The shear modulus of crystals that contain titanium: a search for a given value

To identify which of 11 crystals that contain titanium reaches a shear modulus of 47.5 GPa within 4.0 GPa, the shear modulus is calculated candidate by candidate with PET-OMat-S as implemented in UPET. For each candidate, the mean nearest-neighbour distance obtained in earlier calculations is given in the table below.

```
candidate     structure  mean nearest-neighbour distance (Å)
Ti2MnFe          P4/mmm                               2.5698
HfTiPd6          P4/mmm                               2.7831
TiMnSi2            P2_1                               2.3909
TiNbPb2O6        P4/mmm                               2.1600
ZrHf2Ti3C2N4       Amm2                               2.1660
Ti4AlCdC2         P-6m2                               2.3300
Zr2HfTi2N5         Immm                               2.2035
TiNbRu2          P4/mmm                               2.6816
HfTi3CrN5          I4mm                               2.0842
TiAl2Ag           I-4m2                               2.7859
Ti4PdPt3Si8          Pm                               2.4787
```

For crystals that contain titanium, it is known from earlier results that the shear modulus is mostly lower where the mean nearest-neighbour distance is larger. This relation served as a guide in the search.

For Ti4PdPt3Si8, the first crystal calculated, the shear modulus comes out as 41.7 GPa.

To raise the result, a crystal with a smaller mean nearest-neighbour distance is selected: Ti4AlCdC2 (2.3300 Å). Its calculation yields 78.6 GPa.

A linear estimate from the two most recent results suggests a mean nearest-neighbour distance of roughly 2.4553 Å. The closest candidate left is TiMnSi2, at 2.3909 Å, which yields 71.8 GPa.

No further crystal was identified. From the results obtained so far and the rule used to guide the search, the desired crystal is expected to have a mean nearest-neighbour distance between 2.3909 Å and 2.4787 Å, yet none of the remaining candidates falls in this interval. The closest value was found for Ti4PdPt3Si8, at 41.7 GPa.